I tried to determine the biaxial strain in the (0001) plane at which Tl3Br2Cl (P-6m2) reaches a strain normal to the plane of −0.94 %, allowing a deviation of 0.20 %. All runs were done with PBE in SIESTA. Runs were possible only at -2.4, -1.2, +1.2 and +2.4 %, so I had to choose from these values.

For a starting point I chose +2.4 %. This gave −2.00 %. Because a crystal that is stretched in a plane usually gets thinner across it, and my value was too low, I tried −1.2 % next and obtained 1.02 %.

The straight line through the two most recent points meets the target at about +1.1 %, so I chose +1.2 % as the nearest possible setting. This gave −1.01 %. At +1.2 % I got −1.01 %, which meets the target, so the search ended here after three runs.